We search 10 crystals that contain titanium for a band gap of 1.456 eV. The tolerance is 0.080 eV. Candidates are calculated one after the other with PBE in CP2K 2026.2. We already know the mean atomic mass of all candidates. The table shows it.

| candidate | structure | mean atomic mass (u) |
|---|---|---|
| Ca2TiSiO6 | P4/mmm | 25.2 |
| TiCoNiSi6 | P3m1 | 37.1 |
| TiGe3O8 | Cmmm | 32.8 |
| Sr2TiIrO6 | P4/mcc | 51.1 |
| TiNbAlC | R3m | 44.9 |
| Ti4PtSi3 | Pm | 58.9 |
| Ti2O3 | Pnma | 28.7 |
| TiGeO4 | P2_1/c | 30.7 |
| HfTi3O8 | Immm | 37.5 |
| TiNb3N4 | P-6m2 | 47.8 |

For crystals that contain titanium, mean atomic mass and band gap mostly move in opposite directions in earlier results. A higher mean atomic mass therefore suggests a smaller band gap. For Ca2TiSiO6, the first candidate, the band gap is 2.176 eV. This is too high, so a crystal with a higher mean atomic mass is next: TiGe3O8, with 32.8 u. It gives 1.386 eV. The result is close enough to 1.456 eV, so this is the crystal looked for.